Looking among crystals that contain magnesium for one with the wanted band gap

Using PBE in GPAW 26.7.0, the band gap of 13 crystals that contain magnesium is calculated one at a time until one comes to 1.007 eV, within 0.100 eV. Before these calculations, the structures had been relaxed with PBEsol. Here are the candidates with their mean atomic masses, which are known in advance:

\begin{tabular}{lrr}
\hline
candidate & structure & mean atomic mass (u) \\
\hline
MgTiO3 & R32 & 24.03 \\
MgHgAs2O7 & C2 & 44.25 \\
MgPb3O4 & P4/mmm & 88.74 \\
MgCdGe2O6 & R3 & 37.80 \\
Sr3MgO4 & P4/mmm & 43.90 \\
Mg7Sn & P-6m2 & 36.11 \\
MgTiO3 & P4mm & 24.03 \\
Sr2Mg3As2O2 & I4/mmm & 47.78 \\
MgSnSe2 & Pm & 75.24 \\
MgZnGeSnO6 & R3 & 37.70 \\
MgAg5P & P4/mmm & 84.95 \\
MgCd2SeS2 & P3m1 & 65.37 \\
Mg5HgTeSe4S & Cm & 66.47 \\
\hline
\end{tabular}

For crystals that contain magnesium, earlier results suggest that the mean atomic mass and the band gap mostly move in opposite directions: a higher mean atomic mass tends to mean a smaller band gap. I chose the candidates with this in mind.

The first candidate was MgTiO3 (P4mm), with a band gap of 2.932 eV.

The result lies above the target. The next candidate was MgCd2SeS2, with a higher mean atomic mass of 65.37 u, and it gave 1.128 eV.

Drawing a straight line through the last two results, the target should lie near a mean atomic mass of 68.14 u. The closest remaining candidate is Mg5HgTeSe4S (66.47 u), which gave 1.464 eV.

With Mg5HgTeSe4S, the result went the wrong way, which shows that the mean atomic mass doesn't decide everything. I continued the search. Since the result is above the target, I moved to a higher mean atomic mass and took MgSnSe2 (75.24 u), which gave 0.980 eV.

Since that is close enough to 1.007 eV, this crystal is the one the search was meant to find, and the search ends after four runs.